# Target band gap: a search through crystals of space group C2/c that contain selenium

Calculations with r2SCAN in VASP were run on 12 crystals of space group C2/c that contain selenium, one at a time, to find one whose band gap reached 0.756 eV within 0.100 eV.

The table below records the volume per atom of the candidates, taken from earlier calculations.

```
candidate,volume per atom (Å³)
Na3BSeS2,21.57
LaNbSe4,26.88
LiNbSe3,22.21
Mg2SeS,18.94
K2Sn2Se5,30.61
Ge3TeSe2,23.82
Sn3TeSe2,28.91
Na3BSe3,23.32
KFeSe2,28.01
NaMgAlSe3,24.40
YTaSe4,24.97
SrSe2C2N2,20.88
```

Previous results for crystals of space group C2/c that contain selenium had shown that the band gap was mostly smaller where the volume per atom was larger. This was used to pick candidates.

1. The search began with LaNbSe4. Result: 0.284 eV.
2. Since the value was too low, the next candidate needed a smaller volume per atom. NaMgAlSe3, at 24.40 Å³, was run and gave 1.900 eV.
3. Linear estimate from the last two results: target at a volume per atom of about 26.16 Å³. Closest remaining candidate was YTaSe4 (24.97 Å³). Result: 0.337 eV.

Stopped the search after three runs. The results and the search rule placed the volume per atom of the wanted crystal between 24.40 Å³ and 24.97 Å³. No remaining candidate had a volume per atom in that range. The closest was YTaSe4, with 0.337 eV.